At which biaxial strain in the (010) plane does the band gap of Ba2YGaS5 (Cmc2_1) come to 1.67 eV, within 0.01 eV? This is answered by PBEsol calculations carried out in GPAW. Only -1.5, -1, -0.5 and 0 % are supported as settings for new runs.

The calculation at 0 % yields 1.57 eV. With the end of the range already tried and found too low, the remaining settings all lay on one side. Of these, -1 % was chosen next. It gave 1.65 eV. The direction was right, but the change was too small. At -1.5 %, further on, 1.67 eV is obtained. The target of 1.67 eV is thus met within the tolerance, and the search is concluded after three runs.